Out of 13 crystals that contain nitrogen, the search looks for one with an effective hole mass of 0.42 mₑ ± 0.04 mₑ. Each candidate is calculated in turn with PBEsol in VASP.

Earlier calculations give the following values of band gap for the candidates.

| candidate | structure | band gap (eV) |
|---|---|---|
| Mg3Zn3W2N8 | Pm | 3.0 |
| Zr3Hf3SN6O2 | Cm | 1.2 |
| InBN2 | R3m | 0.8 |
| YSc4AlIn2N8 | C2/m | 1.1 |
| Sc2AlGa3In2N8 | C2/m | 1.0 |
| Ga5C3N | P6_3mc | 0.3 |
| ZnCd5W2N8 | P1 | 1.3 |
| YGaIn2N4 | P3m1 | 0.4 |
| ScAl2In3N6 | P3m1 | 0.8 |
| Ga5AsP3N | Imm2 | 0.5 |
| TiSi5N8 | F-43m | 3.1 |
| ZrTiN2O | Cm | 1.2 |
| Li3N | P6_3/mmc | 1.2 |

In earlier results for crystals that contain nitrogen, the effective hole mass was mostly larger when the band gap was larger. This tendency is used to select among the candidates.

The search starts with Li3N, which gives 1.15 mₑ.

The value is above the target. Next comes a crystal with a smaller band gap: Ga5C3N, at 0.3 eV. Its result is 0.43 mₑ.

As the result falls within the tolerance, this crystal is the one the search was for.